A step-by-step search among films with (001) faces that contain nickel for a target net spin moment per atom

We have 12 films with (001) faces that contain nickel. We want one with a net spin moment per atom of 1.9 μB, give or take 0.1 μB. Each candidate is calculated separately with r2SCAN in VASP 6.6.1. Keep in mind how the structures were prepared. They were relaxed earlier with PBEsol.

We already know the density of states near the Fermi level for every candidate from earlier calculations. Here they are.

```
candidate      crystal structure                     film  DOS within 0.2 eV of the Fermi level (states/eV per atom)
Co2NiCu2(001)               Immm                   12.4 Å                                                       0.88
FeNi(001)                   C2/m                    8.5 Å                                                       0.67
Co3Ni2Pt(001)                  –  10 Å, Co at the surface                                                       0.90
NiPd(001)                   C2/m                    4.3 Å                                                       1.19
Ni2CuPt(001)                   –   8 Å, Pt at the surface                                                       0.96
Ni(001)                      fcc                   12.1 Å                                                       1.26
Fe2CoNi(001)                Cmcm                    6.1 Å                                                       0.54
NiPd3(001)                  C2/c                    8.8 Å                                                       0.93
FeNi2Ru(001)                   –   8 Å, Ru at the surface                                                       0.86
FeNi2(001)                  P2/m                    6.0 Å                                                       0.88
Co4Ni(001)                  Immm                   12.2 Å                                                       0.91
Ni5Pd(001)                  P2/m                    6.1 Å                                                       1.05
```

Here is a useful pattern from earlier results. Among films with (001) faces that contain nickel, the net spin moment per atom is mostly smaller when the density of states near the Fermi level is higher. This guides the search.

1. The search starts at NiPd3(001). There the net spin moment per atom is 0.5 μB.
2. This falls short of the target. Next we look for a lower density of states near the Fermi level. We take Fe2CoNi(001), whose density of states near the Fermi level is 0.54 states/eV per atom. It yields 2.1 μB.
3. A straight line through the last two results puts the target at a density of states near the Fermi level of about 0.59 states/eV per atom. Of the remaining candidates, FeNi(001) comes nearest (0.67 states/eV per atom), and it gives 1.8 μB.

This crystal is the one we wanted. The search ends after three runs.